The task in this entry is to find, among 12 crystals of space group Fmm2, one whose maximum zone-centre phonon frequency without LO shift is 171 cm⁻¹ within 20 cm⁻¹. Each candidate is calculated separately with PET-OMat-S in UPET. I list the candidates with their mean atomic mass, which is known in advance.

```json
[
  {"candidate": "Co3PdB2", "mean atomic mass (u)": 50.8},
  {"candidate": "NiCuIr", "mean atomic mass (u)": 104.8},
  {"candidate": "Si2SnC", "mean atomic mass (u)": 46.7},
  {"candidate": "Zn2Pb2TeSe3", "mean atomic mass (u)": 113.7},
  {"candidate": "Ni3IrRu4", "mean atomic mass (u)": 96.6},
  {"candidate": "Ta3NbSi2", "mean atomic mass (u)": 115.3},
  {"candidate": "Ca2Hf2S3O3", "mean atomic mass (u)": 58.1},
  {"candidate": "Fe3CoB2", "mean atomic mass (u)": 41.3},
  {"candidate": "Ga2Tl2Te3Se", "mean atomic mass (u)": 126.2},
  {"candidate": "In2B2SbP3", "mean atomic mass (u)": 58.2},
  {"candidate": "Cr2Fe2Ni", "mean atomic mass (u)": 54.9},
  {"candidate": "Hf3Nb4", "mean atomic mass (u)": 129.6}
]
```

Among crystals of space group Fmm2, a higher mean atomic mass has mostly gone with a lower maximum zone-centre phonon frequency without LO shift in earlier results. I let this guide which candidate to try.

In2B2SbP3 comes first and gives 692 cm⁻¹. The value exceeds the target. Next comes Hf3Nb4, with a higher mean atomic mass of 129.6 u, and it gives 167 cm⁻¹. So this is the crystal the search was meant to find.